The aim here is to find the biaxial strain in the (110) plane at which the in-plane stress of CuCl (zinc blende) reaches -0.75 GPa, within 0.10 GPa. Calculations with GFN1-xTB in tblite provide the answer. Because runs can only be performed at -1.5, -0.75, +0.75 and +1.5 %, the question comes down to choosing among these settings.

The first run, at +1.5 %, gives 1.06 GPa. It is known that more stretching needs more tensile stress. Since the value found so far is too high, the search shifts accordingly to +0.75 %, where the result is 0.53 GPa. On a linear estimate, the target lies at about -1.06 %. The nearest setting that can be used is -0.75 %, and it gives -0.52 GPa. The direction was right and the distance too short. Going on to -1.5 % gives -1.04 GPa. In the end no setting hits the mark. The neighbouring settings -1.5 % and -0.75 % give results that bracket the target of -0.75 GPa, yet neither falls within the tolerance. The closer of the two is -0.75 %, at -0.52 GPa, and a straight line between the two results would reach the target at roughly -1.08 %.